Among 13 crystals of three elements, we are looking for a formation energy of -1.7131 eV/atom, within 0.1000 eV/atom, calculating one candidate after another with r2SCAN in VASP 6.6.1. We already have the mean nearest-neighbour distance for all candidates from earlier work, as follows.

```json
[
  {"candidate": "Ga2InSb3", "structure": "P3m1", "mean nearest-neighbour distance (Å)": 2.69},
  {"candidate": "ScRhSe", "structure": "half-Heusler", "mean nearest-neighbour distance (Å)": 2.62},
  {"candidate": "Hf3NbO8", "structure": "P2/m", "mean nearest-neighbour distance (Å)": 2.06},
  {"candidate": "TaNbC2", "structure": "Imm2", "mean nearest-neighbour distance (Å)": 2.27},
  {"candidate": "Zn2SbBr", "structure": "R-3m", "mean nearest-neighbour distance (Å)": 2.80},
  {"candidate": "Zn3Se2S", "structure": "Immm", "mean nearest-neighbour distance (Å)": 2.57},
  {"candidate": "ScBC", "structure": "P6_3/mmc", "mean nearest-neighbour distance (Å)": 1.95},
  {"candidate": "MgSn2O3", "structure": "Cmm2", "mean nearest-neighbour distance (Å)": 2.06},
  {"candidate": "NbNO", "structure": "C2/m", "mean nearest-neighbour distance (Å)": 1.93},
  {"candidate": "AgHg4Pd4", "structure": "I4/mmm", "mean nearest-neighbour distance (Å)": 2.82},
  {"candidate": "Ti3VO8", "structure": "Cm", "mean nearest-neighbour distance (Å)": 1.84},
  {"candidate": "MgGaCu2", "structure": "I-4m2", "mean nearest-neighbour distance (Å)": 2.67},
  {"candidate": "Sc4InN5", "structure": "R-3m", "mean nearest-neighbour distance (Å)": 2.26}
]
```

Earlier results for crystals of three elements show that those with a larger mean nearest-neighbour distance mostly have a higher formation energy. We use this to guide the choice.

The first candidate is TaNbC2, and it gives -0.2739 eV/atom.

Too high. Going to a smaller mean nearest-neighbour distance, we tried Ti3VO8 (1.84 Å) and got -3.1882 eV/atom.

Since we fell short, the next candidate is Sc4InN5, whose mean nearest-neighbour distance is larger at 2.26 Å. It comes out at -1.7466 eV/atom.

This crystal meets the target of -1.7131 eV/atom, which completes the search.